Searching crystals of space group Cmcm for a chosen transverse speed of sound

The task is to pick from 10 crystals of space group Cmcm the one whose transverse speed of sound is 2.80 km/s, to within 0.08 km/s. Each candidate in turn is calculated with PBEsol, using VASP. Each candidate's mean nearest-neighbour distance, taken from earlier calculations:

```
candidate  mean nearest-neighbour distance (Å)
AlWB                                    2.1599
Ge                                      2.4543
K2PdAs2                                 2.8106
GdCN2F                                  1.6637
Li4SnO4                                 1.9462
CsNaCl2                                 2.9021
CaSi                                    2.7418
MgZnHF3                                 1.8492
CsAg2I3                                 2.9777
Sn                                      2.8159
```

Earlier results on crystals of space group Cmcm show mean nearest-neighbour distance and transverse speed of sound moving in opposite directions in most cases. So a larger mean nearest-neighbour distance points to a lower transverse speed of sound.

Sn is tried first. Its transverse speed of sound is 1.84 km/s.

That is too low. So we take a crystal with a smaller mean nearest-neighbour distance: Ge, at 2.4543 Å. It gives 2.77 km/s.

This crystal fits. No further candidate is needed.